### Search for the pressure that gives H2C7S6 (P-1) a target lattice parameter b

The question is at which pressure the lattice parameter b of H2C7S6 (P-1) reaches 6.2130 Å, within 0.0300 Å. Calculations with HSE06+D3 in VASP answer it. The set of accessible settings is limited to 0, 2, 4 and 6 GPa.

The first run is made at 0 GPa. It gives 6.5224 Å. The current value is too high. It is known that pressure usually shortens the lattice parameters. The next setting is chosen on that basis. The run uses 2 GPa. It gives 6.1998 Å. The setting 2 GPa gives 6.1998 Å. The target is met after two runs.